Biaxial strain in the (0001) plane required for a given volume per atom of ZrHfAl4C5 (R3m)

This section determines the biaxial strain in the (0001) plane required for ZrHfAl4C5 (R3m) to reach a volume per atom of 12.293 Å³ within 0.030 Å³. All runs were performed in UPET 0.3.1 at the PET-OMat-S level. Runs can be carried out at -1.5, -0.75, 0, +0.75 and +1.5 % and at no other settings.

An initial calculation at 0 % resulted in 12.019 Å³. It is known that stretching a crystal usually gives it more volume. Because the current value is too low, +0.75 % was chosen next, and it yielded 12.160 Å³. From a straight line through the last two points, the target is expected at approximately +1.46 %, so the nearest available setting, +1.5 %, was used next, giving 12.302 Å³. The target of 12.293 Å³ is thereby met within the tolerance, and the search was stopped.